## Fe2Ni (I4/mmm): the thickness of a film with (110) faces that gives a chosen density of states near the Fermi level

Goal: the thickness of a film with (110) faces at which the density of states near the Fermi level of Fe2Ni (I4/mmm) reaches 0.982 states/eV per atom, within 0.005 states/eV per atom. Calculations use PBEsol in Quantum ESPRESSO 7.5. The choice is limited to 3.5, 5.2, 6.9 and 8.6 Å. Runs at other settings are not possible.

The search starts at 3.5 Å, which gives 1.084 states/eV per atom.

An extreme setting was used for the first run. The value it gave was too high. The search can only move one way from there. 5.2 Å came next. It gave 1.069 states/eV per atom.

The value moved toward the target but did not reach it. 8.6 Å, further on, gives 0.984 states/eV per atom.

This lies within the tolerance. The search ends.